Task: find the biaxial strain in the (100) plane at which the band gap of Si2N2O (Cmc2_1) reaches 7.251 eV, within 0.020 eV. Calculations use PBE0@PBE in GPAW 26.7.0. Structures used here come from an earlier relaxation with PBEsol. No settings other than -1, 0, +1 and +2 % can be run.

Run 1 at +2 %: 7.038 eV. Setting +1 % was chosen next. The first run, at the end of the available range, had given a value below the target, which leaves only settings on one side. The run with +1 % gives 7.156 eV. The last two runs, joined by a straight line, point to roughly +0.2 %. Run at 0 %: 7.258 eV. This agrees with the target within tolerance, which ends the search.

The table below lists all runs described above, in the order in which they were made.

| strain (%) | band gap (eV) |
|---|---|
| 2 | 7.038 |
| 1 | 7.156 |
| 0 | 7.258 |